Matching a set formation energy among crystals that contain cadmium

Among 16 crystals that contain cadmium, the search looks for a formation energy of -1.3401 eV/atom, within 0.0900 eV/atom. Each candidate is calculated in turn with MACE-MPA-0 in MACE. Candidates and their mean nearest-neighbour distance, known from earlier calculations:

```
candidate     structure  mean nearest-neighbour distance (Å)
Mg2ZnCdTe4           Cm                                 2.77
Mg9ZnCd2O12        C2/m                                 2.14
Cd2PbSeS2          P3m1                                 2.65
CdSi2GeO7            C2                                 1.72
CaTiCd4Sb4         P2/m                                 2.94
Cd2SeS            P-6m2                                 2.80
HfCdO3              R3c                                 2.11
Mg3CdTe3S          Pmm2                                 2.67
AlCdAuO4            R3m                                 2.03
ZnCdTeSe     I2_12_12_1                                 2.61
ZnCd3S4           P-43m                                 2.45
Cd3HgTe2S2         P3m1                                 2.67
MgCd5O6            P3m1                                 2.16
MgCd2HgSe4         Pmm2                                 2.65
Li6In5Cd           P3m1                                 2.92
Mg2ZnCdAgAu       P-6m2                                 2.77
```

Earlier results for crystals that contain cadmium show that those with a larger mean nearest-neighbour distance mostly have a higher formation energy. This guides the choice here. The search starts with Mg9ZnCd2O12, which gives -2.4026 eV/atom. Too low. Next comes ZnCdTeSe, with a larger mean nearest-neighbour distance of 2.61 Å, giving -0.5662 eV/atom. Joining the last two results by a straight line points to a mean nearest-neighbour distance of about 2.41 Å. Among the rest, ZnCd3S4, at 2.45 Å, is closest. Its result is -0.6788 eV/atom. Too high, so next is MgCd5O6, with its smaller mean nearest-neighbour distance (2.16 Å). It comes out at -1.3881 eV/atom. MgCd5O6 meets the target with -1.3881 eV/atom, after four runs.